Target lattice parameter a of AgAuPdBi (R-3m) and the pressure that yields it

The aim is to find the pressure that brings the lattice parameter a of AgAuPdBi (R-3m) to 4.70 Å, within 0.01 Å. We answer this with r2SCAN in the unnamed code. The available settings are limited to 0, 5, 10 and 20 GPa.

The first run, at 0 GPa, gives 4.76 Å. So far the result is too high. From physics, pressure usually shortens the lattice parameters. This points to 10 GPa, and the run gives 4.65 Å. From a straight line through the two most recent runs, the target lies at roughly 5.5 GPa. At 5 GPa, the closest available setting, we find 4.70 Å. This satisfies the tolerance, and the search concludes.